At what pressure does the band gap of Ta3VO10 (Pm) reach 1.57 eV, to within 0.02 eV? We answer this with LAK calculations in VASP. The geometries used here come from an earlier relaxation with LDA. Since calculations could be done at 0, 3, 6 and 12 GPa only, the question must be answered among these values.

We begin at 0 GPa and obtain 1.46 eV.

The first run used a setting at the end of the available range, and its result was too low. Only settings on one side therefore remain, and the next to try is 3 GPa, which gives 1.58 eV.

This lies within the tolerance, so 1.57 eV counts as reached after two runs in total.